Among 13 crystals that contain hafnium, we look for a crystal whose maximum zone-centre phonon frequency without LO shift equals 610.0 cm⁻¹ within 30.0 cm⁻¹. Each candidate is calculated in turn with LDA in the unnamed code.

The table below lists the mean nearest-neighbour distance of each candidate from earlier calculations.

| candidate | structure | mean nearest-neighbour distance (Å) |
|---|---|---|
| ZrHfC | Pmn2_1 | 2.25 |
| BaHfAl2O6 | R32 | 1.97 |
| HfWN2 | P-6m2 | 2.17 |
| HfSnPb2O6 | C2/m | 2.15 |
| Ca2HfSnO6 | C2/m | 2.09 |
| HfTi2Pb3O9 | Cm | 2.00 |
| Hf5GeN8 | I-4 | 1.96 |
| HfWC2 | R-3m | 2.20 |
| HfTe2 | CdI2 type | 2.84 |
| Sr2HfPbO6 | I4/m | 2.15 |
| Hf2Ag | I4/mmm | 2.94 |
| CaHfNi2C2 | P-4m2 | 1.98 |
| HfGeO4 | F-43m | 1.76 |

For crystals that contain hafnium, earlier results link a larger mean nearest-neighbour distance to a lower maximum zone-centre phonon frequency without LO shift in most cases, which directs the search. The search begins with Ca2HfSnO6, which yields 788.0 cm⁻¹. Being above the target, this points to a crystal with a larger mean nearest-neighbour distance, and ZrHfC, at 2.25 Å, yields 629.5 cm⁻¹. The result identifies this crystal as the one sought.